This section searches 9 crystals that contain palladium for one with a maximum zone-centre phonon frequency without LO shift of 196.9 cm⁻¹, to within 2.0 cm⁻¹. Candidates are calculated one at a time with MACE-MPA-0 in MACE. The table below lists the candidates together with their mean atomic mass, which is already known.

```
candidate	mean atomic mass (u)
MnFeCoPd (P4mm)	69.03
FePd2Rh (Heusler)	92.90
PdRuGe (P6_3/mmc)	93.37
CoNi2Pd (C2/m)	70.68
Co3Ni2Pd (P3m1)	66.77
CoNi3Pd2 (Amm2)	74.64
Co4Ni5Pd (P4/m)	63.56
PdPt3TeSe3 (Pm)	132.02
CoNi2Pd3 (Amm2)	82.60
```

For crystals that contain palladium, it is known from earlier results that the mean atomic mass and the maximum zone-centre phonon frequency without LO shift mostly move in opposite directions: those with a higher mean atomic mass tend to have a lower maximum zone-centre phonon frequency without LO shift. This served as a guide in choosing.

The search begins with FePd2Rh, for which the calculation gives 176.0 cm⁻¹. As this is below the target, the next candidate is CoNi2Pd, whose mean atomic mass of 70.68 u is lower. Its calculation yields 249.5 cm⁻¹. The last two results define a straight line that reaches the target at a mean atomic mass of about 86.58 u. Of the candidates not yet calculated, CoNi2Pd3 (82.60 u) is closest, and its result is 233.1 cm⁻¹. After three runs, the search stops here. The mean atomic mass of the wanted crystal should lie between 82.60 u and 92.90 u, as follows from the results gathered so far and from the rule used to guide the search. No untried candidate has a mean atomic mass in this range, and the nearest value found was 176.0 cm⁻¹ for FePd2Rh.